The aim of this search is to identify, among 12 crystals of space group Imm2 that contain copper, one whose bulk modulus equals 52.67 GPa to within 4.00 GPa. Each candidate was calculated individually with UPET at the PET-OMat-S level. The mean nearest-neighbour distance of each candidate, as known from earlier calculations, is listed in the table below.

\begin{tabular}{lr}
\hline
candidate & mean nearest-neighbour distance (Å) \\
\hline
CoNiCu2 & 2.4839 \\
LaZnCu & 2.7870 \\
YZnCu & 2.6867 \\
LaSmCu2Rh2 & 2.7198 \\
TiAl2Cu & 2.6668 \\
AlNiCu & 2.5023 \\
CoCuAg & 2.5871 \\
Co3NiCu & 2.4465 \\
AlCuPt & 2.6203 \\
CuAuSn2 & 2.6765 \\
Al5Cu3Ir & 2.4797 \\
VNiCu & 2.5109 \\
\hline
\end{tabular}

Earlier results for crystals of space group Imm2 that contain copper show that those with a larger mean nearest-neighbour distance mostly have a lower bulk modulus, and this trend was used to guide the choice of candidates.

Starting with AlNiCu, the calculated bulk modulus is 148.27 GPa. Being above the target, this result points to a larger mean nearest-neighbour distance. LaSmCu2Rh2, with 2.7198 Å, was therefore calculated next and gives 104.32 GPa. This is too high, so a crystal with a larger mean nearest-neighbour distance was chosen next: LaZnCu, with a mean nearest-neighbour distance of 2.7870 Å. It gives 53.83 GPa. Its value matches the target of 52.67 GPa within the tolerance, so this is the crystal being looked for.